A search among crystals that contain nitrogen for a wanted density

Among 11 crystals that contain nitrogen, which one has a density of 13.75 g/cm³, within 0.40 g/cm³? To answer this, we calculate the density with r2SCAN+D3(BJ) in the unnamed code, one candidate after another.

The table gives the mean atomic mass of each candidate. These values are known in advance.

```
candidate   structure  mean atomic mass (u)
Ga3BSb2N2          Pm                    61
WMoN2           P-6m2                    77
H4C8N             P-1                     9
TaMoN2          P-6m2                    76
W2N3         P6_3/mmc                    82
H3C4S2NO          P-1                    13
HfVN2          P4/mmm                    64
VMoN2           P-6m2                    44
HfN         rock salt                    96
Si2GeSn3N8         Cm                    43
VN          rock salt                    32
```

Among crystals that contain nitrogen, a higher mean atomic mass mostly goes with a higher density. We use this to guide the search. First, H4C8N is calculated. Its density is 1.44 g/cm³. Too low. We move to a higher mean atomic mass and select HfN, with 96 u. There the value is 13.92 g/cm³. This crystal meets the requirement, and the search ends.